Among 13 crystals that contain selenium, the aim was to find one with a minimum direct gap of 0.872 eV within 0.040 eV. The minimum direct gap was calculated for one candidate at a time with PBE+D3 in VASP. All crystal structures had been relaxed with PBE+D3(BJ) before these calculations. The search was guided by the known mean atomic mass of each candidate, given in the table below.

| candidate | structure | mean atomic mass (u) |
|---|---|---|
| AlAuSe2 | Pmn2_1 | 95 |
| As4Se3S3 | Cm | 63 |
| Sb2Te2Se | R3m | 116 |
| GaTlSeS | P3m1 | 96 |
| BiSbTe2Se | R3m | 133 |
| InCuP2Se6 | P-31c | 71 |
| Ga4Te2SeS | P3m1 | 81 |
| In3Se2S | Cm | 89 |
| SnSeS | P3m1 | 77 |
| Ga4TeSe2S | P3m1 | 75 |
| Sn4Se3S5 | Cm | 73 |
| Ga4SeS3 | P3m1 | 57 |
| Ga2TeSe | P3m1 | 87 |

Candidates were selected using the trend found earlier for crystals that contain selenium: a higher mean atomic mass mostly came with a smaller minimum direct gap.

The initial candidate, Ga4Te2SeS, gave a minimum direct gap of 0.288 eV.

The value was below the target. A crystal with a lower mean atomic mass, Ga4SeS3 at 57 u, was calculated next and yielded 1.327 eV.

According to a linear estimate, the target corresponded to a mean atomic mass of about 68 u. The next candidate was InCuP2Se6 (71 u), which gave 0.182 eV.

A straight line through the last two results placed the target at a mean atomic mass of about 63 u. Of the remaining candidates, As4Se3S3 came closest (63 u) and gave 0.869 eV.

This crystal met the requirement, and the search ended after four runs.